At which biaxial strain in the (001) plane does CsY2AsC (P4mm) attain a volume per atom of 35.73 Å³ (tolerance 0.05 Å³)? This is addressed with PBE calculations performed in VASP. Calculations are available only at the following settings: -1, -0.5, 0, +0.5 and +1 %.

An initial run at 0 % gives 35.26 Å³.
The current value is too low. Since stretching a crystal usually gives it more volume, the next run uses +1 % and gives 35.75 Å³.
This agrees with the target within the tolerance. The search ends after two runs.